Finding the biaxial strain in the (100) plane that gives LiBeAs (P4/nmm) a target isotopically pure lattice thermal conductivity at 300 K

Using PET-OMat-S in UPET, we looked for the biaxial strain in the (100) plane at which the isotopically pure lattice thermal conductivity at 300 K of LiBeAs (P4/nmm) equals 6.18 W/(m K) to within 0.40 W/(m K). The settings open to us are -3, -1.5, 0, +1.5 and +3 %, and no runs are possible in between.

At −1.5 %, the first calculation yields 9.52 W/(m K). Since the value is too high and one point alone gives no direction, we try −3 % next, which yields 12.25 W/(m K). From a straight line through the previous two points, the target should lie at roughly +0.3 %. Running at the nearest setting, 0 %, gives 7.95 W/(m K). A straight line through the last two runs reaches the target at about +1.2 %. The nearest available setting is +1.5 %, and it gives 6.12 W/(m K). With that, the result sits within the tolerance of the target, and the search closes after four runs.